### Finding the right share of Ti replaced by Ge for a chosen formation energy in TiO2 (P6_222)

At which share of Ti replaced by Ge does the formation energy of TiO2 (P6_222) reach −2.74 eV/atom, give or take 0.08 eV/atom? Calculations with r2SCAN in VASP can answer that. The choice is limited to the settings that can actually be calculated, namely 0, 33.3, 66.7 and 100 %.

To begin with, a run at 0 % gives −3.22 eV/atom.

The opening run sat at one end of the range of settings, and its value was too low. With only one direction left to explore, we move to 66.7 %, which produces −2.23 eV/atom.

A linear estimate from the last two runs points to about 32 %. The nearest setting we can use is 33.3 %, and it gives −2.73 eV/atom.

This is close enough to the target of −2.74 eV/atom, and the search stops.